This section describes how I searched for the biaxial strain in the (010) plane at which the band gap of GeSnN2 (Ima2) equals 0.824 eV within 0.004 eV, with calculations at the PBE level in VASP. Only -3, -1.5, 0, +1.5 and +3 % can be used as settings.

I started at 0 %, which gives 0.795 eV.

This is below the target, and a single run does not show which way to go, so I made a second run at +1.5 %. It gives 0.825 eV.

This run, at +1.5 % with 0.825 eV, satisfies the target, and I stopped the search after two runs.